Calculations with PBE in VASP 6.6.1 are used to find the biaxial strain in the (001) plane at which Mg2GeSnN4 (Pc) has a minimum direct gap of 1.543 eV, within 0.020 eV. No settings other than -1, 0, +1 and +2 % can be used for runs.

A first run is made at 0 % and gives 1.698 eV.

This is too high, and one run does not show which way to go, so a second run is made at -1 %. It gives 1.730 eV.

The direction of the last step was incorrect. A run on the opposite side, at +1 %, gives 1.587 eV.

The last two runs, joined by a straight line, point to about +1.6 %. The nearest setting that can be used is +2 %, where 1.467 eV is found.

1.543 eV is bracketed by the results for +1 % and +2 %, two neighbouring settings, but neither result is within the tolerance, so no setting is found. The nearest result, 1.587 eV, was obtained for +1 %. Interpolation along a straight line between the two gives about +1.4 %.